Looking for the right density among crystals that contain silicon

Here the goal is a density of 5.6 g/cm³, to within 0.1 g/cm³, and the candidates are 11 crystals that contain silicon. Using PBE in SIESTA 5.4.2, we calculate them one at a time. What we already know is the mean atomic mass of each crystal:

```
candidate	mean atomic mass (u)
NiRuSi4 (P4/nmm)	45.35
ZrTiSi4 (Amm2)	41.91
Mg3CdSi2Ge2N8 (P1)	31.18
Hf2SiSnO8 (I-4m2)	52.65
Co4NiSi10 (I4/m)	38.35
PdRuSi4 (R-3m)	53.30
Zr2TiWSi8 (C222)	53.24
ZrPtSi (half-Heusler)	104.80
MgSiSb2 (Pna2_1)	73.98
SiC (zinc blende)	20.05
NbSi2 (P6_222)	49.69
```

Previous results give us a rule of thumb for crystals that contain silicon. When their mean atomic mass is higher, their density is mostly higher too, and this guides the choice.

First up is Zr2TiWSi8, and its density is 5.8 g/cm³. The result is above the target, so we turn to a crystal with a lower mean atomic mass, namely NbSi2 (49.69 u), which gives 5.6 g/cm³. With this result, the search is over: this is the crystal we wanted, found after two runs.